### Search over pressure for a specified density of SF6 (Im-3m)

The task is to find the pressure at which the density of SF6 (Im-3m) reaches 3.04 g/cm³, to within 0.02 g/cm³. Calculations with rev-vdW-DF2 in Quantum ESPRESSO are used to answer it. Runs are limited to 2, 4, 6 and 8 GPa, and no intermediate settings are available.

At 8 GPa the result is 3.14 g/cm³. It is known that pressure raises the density. As the present value is too high, the next run uses 6 GPa, which returns 3.05 g/cm³. This is within tolerance of the target, so the search ends after two runs.